Finding the thickness of a film with (11-20) faces that gives ScAlN2 (P3m1) the wanted surface energy

Our question is this: which thickness of a film with (11-20) faces brings the surface energy of ScAlN2 (P3m1) to 1.37 J/m², to within 0.01 J/m²? To find out, we run calculations with PBE in VASP 6.6.1. For this question, the runs are limited to 5, 6.7, 8.3 and 10 Å. Other settings cannot be computed here.

At 6.7 Å, the first calculation gives 1.40 J/m². We are above the target, and one run is not enough to know the direction. So the next run is at 10 Å, and it gives 1.34 J/m².

The target lies between the results at 6.7 Å and 10 Å, so the next run is at 8.3 Å, which lies between them. It gives 1.37 J/m². Good, that lies within the tolerance of the target value. The search ends here.